Out of 12 films that contain selenium, we want one whose minimum direct gap comes to 0.716 eV, with a tolerance of 0.070 eV. The minimum direct gap is computed with PBEsol in VASP, one candidate after another.

From earlier calculations we already know the mean nearest-neighbour distance of every candidate. The values are collected here:

```
candidate,crystal structure,film,mean nearest-neighbour distance (Å)
CdSeO4(100),Pmn2_1,13.1 Å,1.7592
NaBiSeS(11-20),R3m,6.1 Å,2.6910
ZnHgSe2(11-20),R3m,8.3 Å,2.4595
Pb5SeS4(11-20),R-3m,8.4 Å,2.7401
Zn2SeS(010),Pmc2_1,20.2 Å,2.3430
Ca4Sb2Se(11-20),P-6m2,7.4 Å,2.8871
ZnCdTeSe(11-20),P3m1,4.3 Å,2.4792
MgCd2Te2Se(010),Cm,11.2 Å,2.6452
Mg3Se2S(010),Cmc2_1,3.6 Å,2.4077
GeSnSb2Te3Se2(010),Cm,11.8 Å,2.7121
BaAg2SnSe4(010),I222,7.4 Å,2.6175
Mg3Hg2SeS4(11-20),R3m,6.2 Å,2.4406
```

Within films that contain selenium, earlier results link the two properties. Crystals with a larger mean nearest-neighbour distance mostly have a smaller minimum direct gap, and we pick the next candidate with this in mind.

1. The search begins with Pb5SeS4(11-20). Its minimum direct gap is 1.266 eV.
2. To bring the result down, we choose Ca4Sb2Se(11-20), whose mean nearest-neighbour distance of 2.8871 Å is larger. Its result is 0.690 eV.

This crystal meets the target of 0.716 eV within the tolerance, so we stop after two runs.